We sought the pressure at which the lattice parameter a of SrSn2PbO6 (P-6m2) reaches 5.64 Å within 0.01 Å, using r2SCAN calculations in VASP 6.6.1. Calculations are available only at the following settings: 0, 1.5, 3 and 6 GPa.

At 0 GPa, the calculation gives 5.68 Å.

It is known that pressure usually shortens the lattice parameters. As the value so far was too high, the search moved to 1.5 GPa, where the result was 5.64 Å. This lies within the tolerance of the target value, and the search therefore stops here.